The question here is at which biaxial strain in the (001) plane the in-plane stress of SiGe2SnO8 (Cmm2) reaches 4.277 GPa, to within 1.000 GPa. We answer it with rigid-ion Morse calculations in LAMMPS 22 Jul 2025. Runs were not possible at arbitrary settings. We could use -2, -1, +1 and +2 % and no others.

A first run at +2 % returns 8.731 GPa.

The result so far is too high. Since more stretching needs more tensile stress, the next setting should lie on the side that corrects this, so we ran +1 %, which gave 4.651 GPa. This meets the target within the tolerance, and the search stops here. All together, two runs were made.